**Finding a crystal with the right effective hole mass among crystals that contain sulfur**

Which of these 10 crystals that contain sulfur has an effective hole mass of 0.540 mₑ, give or take 0.020 mₑ? We go through them one by one, computing the effective hole mass with TASK in VASP 6.6.1. The geometries used here come from an earlier relaxation with r2SCAN.

To start with, this is the band gap of each candidate from earlier calculations:

```
candidate	band gap (eV)
Zn3Hg3Se2S4 (P3m1)	1.272
Cu2B2SeS3 (C2)	2.169
Mg2Zn3TeS4 (R3m)	1.657
AlCdSbS (R3m)	1.419
ZnCdHgS3 (Imm2)	1.848
CuSiBiS (R3m)	0.734
Ga2Se2S (Imm2)	2.638
MgPb2Se2S (P3m1)	1.316
LiAlS2 (I-42d)	5.146
CuSiAsS (R3m)	0.737
```

So, going by earlier results for crystals that contain sulfur, a larger band gap mostly means a larger effective hole mass, and that is how the candidate is chosen.

The first candidate is AlCdSbS, with an effective hole mass of 0.266 mₑ. We're below the target, so we pick Ga2Se2S, whose band gap of 2.638 eV is larger. That gives 1.183 mₑ. A straight line through the last two results puts the target at a band gap of about 1.783 eV. Among the candidates left, ZnCdHgS3 comes nearest with 1.848 eV, and it gives 0.401 mₑ. The linear estimate from the last two results is a band gap of about 1.988 eV. Of those left, Cu2B2SeS3 is nearest, with 2.169 eV, and it comes out at 0.533 mₑ. So the search stops here, since this crystal is the one we were after, found after four runs.